### GeSn5N8 (F-43m): strain along [001] under uniaxial stress required for a target mean nearest-neighbour distance

Calculations with PBEsol in VASP determine at which strain along [001] under uniaxial stress the mean nearest-neighbour distance of GeSn5N8 (F-43m) reaches 2.0423 Å within 0.0010 Å. Computations were restricted to -3, -1.5, 0, +1.5 and +3 %.

A first run at -1.5 % gives 2.0479 Å. The result is too high. It is known that stretching a crystal usually moves its atoms apart, which points to -3 %. The run at -3 % gives 2.0419 Å. At -3 %, the result of 2.0419 Å meets the target. The search took two runs. By interpolation, the value would be exactly 2.0423 Å at about -2.90 %.